Which of 12 crystals of four elements has a band gap of 1.65 eV, within 0.20 eV? The band gap is calculated for one candidate at a time with PBEsol in ABINIT. All structures were taken from an earlier relaxation with LDA.

The mean atomic mass of each candidate is already known:

```
candidate            mean atomic mass (u)
BaSrTi2O6 (Fm-3m)                   41.67
Ba4Zr3TaO12 (Im-3m)                 59.80
BaCaCl2F2 (P4mm)                    47.72
YSc2InO6 (R3)                       38.96
CdHgSeS (R3m)                      106.01
Al2Ga3Sb3As2 (R3m)                  77.83
Ba2TaSbO6 (Fm-3m)                   67.34
AlGaIn2As4 (Pmm2)                   78.25
Cd4Te2SeS (Pmm2)                   101.98
AlGa2InS6 (R3)                      47.36
Cs2LiSbI6 (P4/mmm)                 115.59
AlPb2BiO6 (P4/mmm)                  74.64
```

The choice follows a trend from earlier results for crystals of four elements: where the mean atomic mass is higher, the band gap is mostly smaller. We begin with BaCaCl2F2. Its band gap comes out as 4.88 eV. Since the value exceeds the target, we pick Cd4Te2SeS, with a higher mean atomic mass of 101.98 u. Its result is 0.46 eV. A straight line through the two latest results reaches the target at a mean atomic mass near 87.37 u. AlGaIn2As4 has the closest mean atomic mass of the remaining crystals, 78.25 u, and yields 0.36 eV. The result for AlGaIn2As4 moved away from the target, against the rule of thumb, so the mean atomic mass is not all that counts. The search continues. To raise the value, the next choice has a lower mean atomic mass: Ba2TaSbO6, with 67.34 u, giving 1.60 eV. With this result, the crystal fits the target of 1.65 eV, and no further candidates are needed. The search took four runs.